The lattice parameter c of CdSiP2 (I-42d) as a function of share of Si replaced by B

We seek the share of Si replaced by B that brings the lattice parameter c of CdSiP2 (I-42d) to 10.3305 Å. The tolerance is 0.0100 Å. Calculations use PET-MAD-S 1.6 in UPET 0.3.1. Calculations are available only at 0, 6.25, 10 and 25 %.

At 25 %, the result is 10.1622 Å. The search began at an end of the available settings. That result falls short of the target. The next candidate is 6.25 %, on the only side left. It yields 10.3740 Å. A straight line through the last two points meets the target near 10.1 %. We take 10 %, the nearest setting, which gives 10.3334 Å. The tolerance is met, and the search ends here.